**Searching films that contain oxygen for a target minimum direct gap**

The goal is to find, among 9 films that contain oxygen, one with a minimum direct gap of 1.035 eV ± 0.070 eV. Each candidate is calculated with PBEsol in GPAW.

Previous calculations provide the mean nearest-neighbour distance of every candidate, as listed below.

| candidate | crystal structure | film | mean nearest-neighbour distance (Å) |
|---|---|---|---|
| LaSO(110) | Cmce | 13.4 Å | 2.2288 |
| MgZn2O3(001) | Immm | 18.0 Å | 2.0864 |
| Mg3Ge2O5(001) | – | 10 Å, Ge at the surface | 2.0701 |
| MgHfTiO5(100) | C2/m | 10.0 Å | 1.9091 |
| SnO2(100) | rutile | 7.1 Å | 2.0244 |
| Sc2TeSeO(11-20) | R3m | 5.5 Å | 2.3204 |
| NaNO2(110) | Imm2 | 5.9 Å | 1.5439 |
| CaSO4(001) | Cmcm | 7.0 Å | 1.6212 |
| SrO(110) | rock salt | 5.4 Å | 2.4832 |

Earlier results for films that contain oxygen show that those with a larger mean nearest-neighbour distance mostly have a smaller minimum direct gap. This guides the choice of the next candidate. The search begins with MgHfTiO5(100), whose minimum direct gap is 2.648 eV. That is too high, so a crystal with a larger mean nearest-neighbour distance comes next: LaSO(110), with a mean nearest-neighbour distance of 2.2288 Å. It gives 1.758 eV. Too high. The next candidate, Sc2TeSeO(11-20), has a larger mean nearest-neighbour distance of 2.3204 Å and gives 1.422 eV. A straight line through the last two results puts the target at a mean nearest-neighbour distance of about 2.4259 Å. Of the remaining candidates, SrO(110) comes nearest (2.4832 Å) and gives 1.081 eV. This crystal meets the target of 1.035 eV within tolerance, so the search stops.